The question is at what share of As replaced by P the density of As3H5O10 (P-1) reaches 2.74 g/cm³, to within 0.05 g/cm³. It is answered by calculations with rev-vdW-DF2 in VASP 6.6.1. The set-up allows 0, 33.3, 66.7 and 100 % only, so any answer has to come from one of these.

First run at 33.3 %: 3.27 g/cm³. As the value is too high and a single run gives no direction, the next run is at 100 %. It comes out at 2.60 g/cm³.

Between 33.3 % and 100 % the value passes the target, so 66.7 % is tried next. Result: 2.87 g/cm³. Neither 66.7 % nor 100 % is close enough, although 2.74 g/cm³ lies between their results and no setting exists in between. The nearer of the two is 66.7 %, at 2.87 g/cm³. A linear estimate gives roughly 83 % for the target.

Summary of the runs, in chronological order:

| share replaced (%) | density (g/cm³) |
|---|---|
| 33.3 | 3.27 |
| 100 | 2.60 |
| 66.7 | 2.87 |